## Which of the crystals of space group Pm has the maximum zone-centre phonon frequency without LO shift we are after?

Here the goal is a maximum zone-centre phonon frequency without LO shift of 308 cm⁻¹, to within 30 cm⁻¹, and the candidates are 15 crystals of space group Pm. Using PBEsol in the unnamed code, we calculate them one at a time. Previous calculations provide a starting point: the volume per atom of each candidate, shown here.

| candidate | volume per atom (Å³) |
|---|---|
| Ti3NbSi3Ge | 14.9 |
| TiSi4GeN8 | 11.3 |
| ZrSi7C8 | 11.0 |
| AlGaSbP | 24.3 |
| GeSn2N4 | 14.8 |
| In2AsP | 26.8 |
| GeSn2Pb4C | 26.6 |
| ZrTi2Pb3O9 | 13.2 |
| CoNi3Si3Ge | 12.0 |
| Si4GeSnN8 | 11.7 |
| Al2Ga4SbN5 | 13.3 |
| Si3Ge2PbN8 | 11.9 |
| HfSi4GeN8 | 11.7 |
| ZrSi4GeN8 | 11.8 |
| Ta2VCN2 | 10.7 |

Past results for crystals of space group Pm point the way, since a larger volume per atom in these crystals has mostly come with a lower maximum zone-centre phonon frequency without LO shift.

The search begins with CoNi3Si3Ge, giving 417 cm⁻¹.

The result is above the target, so we turn to a crystal with a larger volume per atom, namely GeSn2N4 (14.8 Å³), which gives 831 cm⁻¹.

So GeSn2N4 went the wrong way. The rule of thumb does not always hold, and the volume per atom is only part of the picture. As the last result was too high, the search moved to a larger volume per atom and took GeSn2Pb4C (26.6 Å³), giving 537 cm⁻¹.

The value lies above the target. A crystal with a larger volume per atom should help, so In2AsP (26.8 Å³) is next, giving 317 cm⁻¹.

That matches the target of 308 cm⁻¹, so this crystal is the one the search was after.